**NiO2 (CdI2 type): finding the right strain along [0001] under uniaxial stress for a target band gap**

Goal for NiO2 (CdI2 type): find the strain along [0001] under uniaxial stress at which its band gap reaches 1.00 eV, within 0.01 eV. We calculate this with PBEsol in Elk. All geometries had been relaxed with HSE06+D3 before this step. The available settings are limited to -3, -1.5, 0, +1.5 and +3 %, and the answer must be sought among these.

The first run, at −3 %, gives 0.87 eV. Since the first run already used an extreme setting and its value was too low, the search can only move one way. −1.5 % is next and gives 0.90 eV.

A straight line through the last two runs hits the target at about +3.5 %. The nearest available setting is +3 %, which gives 1.00 eV. This falls within the tolerance of the target, and the search ends after three runs.